This section searches 9 films with (001) faces that contain iron for a net spin moment per atom of 2.55 μB ± 0.08 μB. Calculations use PBEsol in VASP, one candidate at a time. For each candidate, the density of states near the Fermi level from earlier calculations is listed below.

```
candidate	crystal structure	film	DOS within 0.2 eV of the Fermi level (states/eV per atom)
Fe(001)	bcc	8.4 Å	1.4
FeCo3(001)	–	8 Å, Fe at the surface	1.1
TaFeO4(001)	P2_1/c	10.2 Å	0.4
Fe2MoB4(001)	Immm	18.7 Å	0.5
Mn2Fe3(001)	C2/m	4.4 Å	1.3
Fe2As(001)	P4/nmm	11.6 Å	0.9
FeSb2(001)	Pnnm	4.7 Å	0.7
Fe2C(001)	Pnnm	7.0 Å	0.9
FeCo2Ru(001)	–	8 Å, Ru at the surface	1.1
```

The choice of the next candidate follows a trend seen in earlier results for films with (001) faces that contain iron: a higher density of states near the Fermi level mostly comes with a larger net spin moment per atom. The search starts with FeSb2(001), which gives 0.54 μB. The result falls short of the target. The next choice, Fe(001), has a higher density of states near the Fermi level of 1.4 states/eV per atom and gives 2.51 μB. With 2.51 μB, Fe(001) meets the target of 2.55 μB after two runs.